### Selecting from single layers by effective electron mass

Sought is the one among 8 single layers whose effective electron mass equals 0.15 mₑ within 0.02 mₑ. Each candidate is calculated in turn with PBEsol using GPAW 26.7.0 with local orbitals. Structural relaxation preceded the calculations and was done with r2SCAN. For each candidate, earlier calculations provide the minimum direct gap:

\begin{tabular}{lr}
\hline
candidate & minimum direct gap (eV) \\
\hline
ScGeBiSe4 & 1.18 \\
Mg2Br3Cl & 3.53 \\
Mg2IBr3 & 3.49 \\
Bi2S3 & 1.51 \\
Bi2Se3 & 1.15 \\
Sc3BiTe3Se3 & 1.22 \\
ScGeBiS4 & 1.37 \\
Bi2Te3 & 1.16 \\
\hline
\end{tabular}

Earlier results for single layers show that those with a larger minimum direct gap mostly also have a larger effective electron mass. This guides the choice of candidates. For Sc3BiTe3Se3, the first candidate, the result is 0.95 mₑ. The next candidate, Bi2Se3, has a smaller minimum direct gap (1.15 eV), as the last result was too high. It gives 0.14 mₑ. This is the crystal that was looked for, and the search ends here.